**Finding the number of layers at which MoSe2 (P6_3/mmc) reaches a given ionisation energy**

At which number of layers does the ionisation energy of MoSe2 (P6_3/mmc) come to 5.11 eV, to within 0.02 eV? We answer this question with r2SCAN calculations in VASP. All structures entered the calculations in the form obtained from an earlier relaxation with PBE+D3(BJ). The search is restricted to the settings at which runs can be performed, namely 1, 2, 3 and 5 layers.

At 2 layers, the initial run gives 5.25 eV. This is too high. With a single run the direction is not yet known, so a second run is made at 3 layers. It gives 5.15 eV. We have moved the right way but have not yet gone far enough. A run at 5 layers gives 5.11 eV. This lies within the tolerance of the target, and the search ends here after three runs.